The question here is the biaxial strain in the (001) plane at which La2CoCuSb4 (P-4m2) attains an in-plane stress of 0.9 GPa, within 0.2 GPa, and it is answered by calculations with PBEsol in VASP. Runs could be performed at -1.5, -0.75, +0.75 and +1.5 % and at no other settings.

The first run, at -1.5 %, gives -1.6 GPa.
Here the value was too low, and more stretching needs more tensile stress. The next setting chosen on that basis was +0.75 %, giving 1.0 GPa.
Since this is within the tolerance of the target value, the search was complete after two runs.
Between the runs, interpolation gives about +0.663 % as the point where 0.9 GPa is reached exactly.